Density of GaP (zinc blende) as a function of biaxial strain in the (001) plane, and where it meets the target

At what biaxial strain in the (001) plane does the density of GaP (zinc blende) come to 4.17 g/cm³, within 0.01 g/cm³? The runs below, done with r2SCAN in GPAW, answer this. Keep in mind that we can run it at -2.25, -1.5, -0.75 and 0 %, and at no other setting.

The first run was at -1.5 %, with a result of 4.14 g/cm³. The value so far is too low. Since stretching a crystal usually lowers its density, the next setting belongs on the side that corrects this, so I tried -2.25 %, which gives 4.17 g/cm³. That meets the target within the tolerance, so there was no need to go further. In all, the search used two runs.